# Searching crystals of three elements for a target minimum direct gap

The task is to find, among 10 crystals of three elements, a crystal whose minimum direct gap is 4.45 eV within 0.10 eV. Each candidate is calculated in turn with mBJ, using VASP. Before these calculations, all structures were relaxed with a different method, r2SCAN. The table below lists the mean atomic mass of every candidate, known beforehand.

| candidate | mean atomic mass (u) |
|---|---|
| TiCoBi (half-Heusler) | 105.26 |
| LiAlSe2 (I-42d) | 47.97 |
| In2AsP (Pm) | 83.88 |
| AlInS3 (R-3) | 47.60 |
| LaTlS2 (R-3m) | 101.85 |
| Yb2Ti2O7 (Fd-3m) | 50.35 |
| Zn7SeS6 (Imm2) | 52.07 |
| GaCuO2 (R-3m) | 41.32 |
| Cd3TeSe2 (P3m1) | 103.80 |
| Hf3SnO8 (C2/m) | 65.18 |

Guide for the search: in earlier results for crystals of three elements, a higher mean atomic mass mostly came with a smaller minimum direct gap. The calculation for LaTlS2, the first candidate, gives 2.52 eV. The value falls short of the target. A crystal with a lower mean atomic mass is next, Hf3SnO8 with 65.18 u, and it gives 4.45 eV. The match is within the tolerance, so the search over crystals is complete.